The question is at which pressure the density of MgZnBrN (R3m) reaches 5.353 g/cm³, within 0.004 g/cm³, and LDA calculations in CP2K 2026.2 are used to find it. Runs are only possible at 0, 0.5, 1 and 1.5 GPa, so the answer has to come from one of those settings.

At 0 GPa, the first result is 5.265 g/cm³. At this point the result is too low. We know that pressure raises the density, so the search moves to 1 GPa, and that run gives 5.326 g/cm³.

Drawing a straight line through the two most recent points puts the target near 1.44 GPa, so the next run is at 1.5 GPa, the closest setting available, and it yields 5.354 g/cm³. That falls within the tolerance, so no further runs are needed.